Task: set the pressure so that the effective electron mass of Cs3Sb2Cl9 (P321) is 0.421 mₑ, within 0.008 mₑ. Method: revPBE+D3(BJ). Program: CP2K. These calculations start from structures relaxed with another method, PBEsol. The choice of setting is limited to 0, 2, 4, 6 and 8 GPa.

The first run, at 8 GPa, gives 0.365 mₑ. The value from the first run is too low. That run used an extreme setting, so only one direction is left. We take 6 GPa next. The result is 0.381 mₑ. The direction was right. The next run is at 4 GPa, further along. Result: 0.403 mₑ. A linear estimate from the last two runs gives about 2.4 GPa. The run is made at 2 GPa, the nearest setting. Result: 0.441 mₑ. The search ends without a match. The target 0.421 mₑ lies between the results for 2 GPa and 4 GPa. These are neighbouring settings. Both results miss the tolerance. Setting 4 GPa comes closest, at 0.403 mₑ. Linear interpolation gives about 3.1 GPa.